One at a time, candidates from 9 crystals of space group P6_3/mmc are calculated with PBE+D3(BJ) in the unnamed code until one shows a maximum zone-centre phonon frequency without LO shift of 300.49 cm⁻¹, within 10.00 cm⁻¹. Previous calculations provide the mean nearest-neighbour distance for all candidates.

\begin{tabular}{lr}
\hline
candidate & mean nearest-neighbour distance (Å) \\
\hline
GaS & 2.341 \\
WS2 & 2.407 \\
NbTe2 & 2.785 \\
MoSe2 & 2.526 \\
Na3Sb & 3.069 \\
TaTe2 & 2.786 \\
WO2 & 2.045 \\
MoS2 & 2.400 \\
GaTe & 2.559 \\
\hline
\end{tabular}

Since earlier results for crystals of space group P6_3/mmc mostly pair a larger mean nearest-neighbour distance with a lower maximum zone-centre phonon frequency without LO shift, the candidates are chosen accordingly.

The search starts with TaTe2, which gives 221.33 cm⁻¹. The result is too low. The next candidate therefore has a smaller mean nearest-neighbour distance: GaTe, at 2.559 Å, which gives 281.45 cm⁻¹. By a linear estimate, a mean nearest-neighbour distance of about 2.487 Å should meet the target. Among the remaining crystals, MoSe2 lies nearest with 2.526 Å. Its result is 350.07 cm⁻¹. Across three runs, the search narrowed the mean nearest-neighbour distance of the wanted crystal to the interval from 2.526 Å to 2.559 Å, as the results and the guiding rule require. The candidate list holds no untried crystal in that interval, and the search ends without a result. The closest value obtained was that of GaTe, 281.45 cm⁻¹.